**Finding the biaxial strain in the (010) plane that sets the band gap of W3MoSe8 (Pmm2)**

For W3MoSe8 (Pmm2), the biaxial strain in the (010) plane is adjusted until the band gap comes to 0.508 eV, within 0.020 eV. The band gap is calculated with PBE in CP2K 2026.2. Before these calculations, all structures had been relaxed with PBE+D3(BJ). Runs are available only at 0, +1.5, +3 and +4.5 %.

Run one is at 0 % and gives 0.822 eV. The starting setting was the most extreme one available. Its value exceeded the target. Settings on the far side do not exist, so the search moved the other way. With +3 %, the value is 0.718 eV. The value moved toward the target but fell short. So the next run goes further, to +4.5 %. It gives 0.515 eV. This is within the tolerance of the target, so the search stops.